### Solving for biaxial strain in its plane at a prescribed band gap of Ge2CO2 (single layer)

For Ge2CO2 (single layer), which biaxial strain in its plane gives a band gap of 1.793 eV within 0.010 eV? Calculations with PBEsol in Quantum ESPRESSO decide. Restriction: the setting is limited to -3, -1.5, 0, +1.5 and +3 %.

At 0 %, the first run gives 1.726 eV. Below the target, with no direction known from a single run. Run 2, at +1.5 %: 1.650 eV. The last two runs, joined by a straight line, put the target near -1.3 %. Run at -1.5 %, the closest available: 1.788 eV. This is close enough to the target, and the search ends here after three runs.